For ScInCu2O4 (C2/m), the goal is a volume per atom of 13.91 Å³, with a tolerance of 0.03 Å³. The setting to vary is the biaxial strain in the (100) plane, and each run is a SevenNet-0 calculation in SevenNet 0.13.0. The available runs cover 0, +1.2, +2.4 and +3.6 % and nothing in between.

The first run, at 0 %, gives 13.68 Å³. The value so far is too low. Since stretching a crystal usually gives it more volume, the next setting to try is +2.4 %, which gives 14.14 Å³.

A linear estimate from the last two results points to about +1.2 %. We run the nearest available setting, +1.2 %, and get 13.91 Å³. This result falls inside the tolerance, and the search stops here.